The aim here is a formation energy of -0.2392 eV/atom for Ga4GeSb2Te (I-42m), to within 0.0020 eV/atom, by adjusting the share of Ga replaced by Al. Each trial is a calculation with r2SCAN in the unnamed plane-wave code. It helps to keep in mind that the calculations cover just 0, 25, 50, 75 and 100 %, and nothing beyond these settings.

We begin at 75 %, which gives -0.2561 eV/atom.

This falls short of the target. One result alone cannot tell us the direction to go, so we try 25 % next and get -0.2399 eV/atom. At 25 % we get -0.2399 eV/atom, close enough to -0.2392 eV/atom. The search is complete after two runs.